The lattice parameter c of Al3B4N7 (Cm) is to be brought to 7.263 Å, within 0.004 Å, by choosing the pressure. Each run is an r2SCAN+rVV10 calculation in the unnamed plane-wave code. Restrict the search to 0, 2, 4, 6 and 8 GPa, since these are the only settings at which runs can be carried out.

The first run, at 6 GPa, gives 7.218 Å.

At present the value is too low. It is known that pressure usually shortens the lattice parameters, so the search moves to 4 GPa. This gives 7.239 Å.

Linearly, the target would lie at about 1.7 GPa. The closest setting available is 2 GPa. It gives 7.261 Å.

This is within the tolerance of the target, so the search ends here.

The table below lists every run described above, in the order in which it was carried out.

| pressure (GPa) | c (Å) |
|---|---|
| 6 | 7.218 |
| 4 | 7.239 |
| 2 | 7.261 |